## Selecting among crystals of space group Pmm2 by volume per atom

This section records a search among 9 crystals of space group Pmm2 for one with a volume per atom of 11.38 Å³, with a tolerance of 0.70 Å³. Candidates are calculated one after another with PET-OMAD-S+D3(BJ) using UPET.

For every candidate, the mean atomic mass is known in advance:

| candidate | mean atomic mass (u) |
|---|---|
| Al3InAs4 | 62 |
| BaSrZrTiO6 | 46 |
| Al4Sb3P | 63 |
| TiWO5 | 45 |
| SrPbAsI | 124 |
| Mg4Te3Se | 70 |
| Al3InSb4 | 85 |
| Al3InN4 | 31 |
| Al3InP4 | 40 |

The choice is guided by earlier results for crystals of space group Pmm2: within that group, those with a higher mean atomic mass mostly show a larger volume per atom.

The first candidate is BaSrZrTiO6, with a volume per atom of 12.98 Å³. The result is above the target, which points to a crystal with a lower mean atomic mass. Al3InP4, whose mean atomic mass is 40 u, gives 21.01 Å³. With Al3InP4 the result moves the wrong way, so the mean atomic mass is only a rough guide. The search continues from here. Since the result exceeds the target, Al3InN4 is chosen next for its lower mean atomic mass of 31 u. Its value is 11.37 Å³. This is the crystal sought, as its value is close enough to 11.38 Å³.